Here is how I searched the 15 crystals of space group R-3 for one with a refractive index at 589 nm with excitons of 2.22, to within 0.03. Each refractive index at 589 nm with excitons was calculated separately with HSE06+BSE in VASP 6.6.1. The geometries come from an earlier relaxation with r2SCAN, not from these calculations.

Each candidate's energy of the first bright exciton was already available from earlier calculations, and the table below lists them.

```json
[
  {"candidate": "AgNbO3", "first bright exciton (eV)": 3.31},
  {"candidate": "HfZnF6", "first bright exciton (eV)": 7.34},
  {"candidate": "CsAlC2O6", "first bright exciton (eV)": 5.74},
  {"candidate": "CaTiO3", "first bright exciton (eV)": 4.48},
  {"candidate": "LiAlC2O6", "first bright exciton (eV)": 5.64},
  {"candidate": "RbAlC2O6", "first bright exciton (eV)": 5.89},
  {"candidate": "TiZnO3", "first bright exciton (eV)": 4.37},
  {"candidate": "KNbO3", "first bright exciton (eV)": 4.50},
  {"candidate": "KAlC2O6", "first bright exciton (eV)": 5.96},
  {"candidate": "SrTiO3", "first bright exciton (eV)": 4.42},
  {"candidate": "LiNbO3", "first bright exciton (eV)": 4.54},
  {"candidate": "TiZnF6", "first bright exciton (eV)": 4.67},
  {"candidate": "ZrZnF6", "first bright exciton (eV)": 6.52},
  {"candidate": "KTaO3", "first bright exciton (eV)": 4.70},
  {"candidate": "NaNbO3", "first bright exciton (eV)": 4.56}
]
```

For crystals of space group R-3, earlier results show the energy of the first bright exciton and refractive index at 589 nm with excitons mostly move in opposite directions: where the energy of the first bright exciton is higher, the refractive index at 589 nm with excitons is mostly lower. That guided the choice.

To begin with I took KTaO3, which gave 1.94. To bring the value up, the next candidate needed a lower energy of the first bright exciton, so I took AgNbO3 (3.31 eV), which gave 2.36. Since the result was above the target, I moved to TiZnO3, with a higher energy of the first bright exciton of 4.37 eV, and got 2.42. TiZnO3 did not behave as the rule of thumb suggested and moved the result away from the target. Evidently the energy of the first bright exciton is not the whole story, and I kept going. To bring the value down, the next candidate needed a higher energy of the first bright exciton, so I took NaNbO3 (4.56 eV), which gave 2.12. That is too low, so next I took a crystal with a lower energy of the first bright exciton: CaTiO3, whose energy of the first bright exciton is 4.48 eV. It gave 2.20. That makes this crystal the one being looked for, and the search stops here.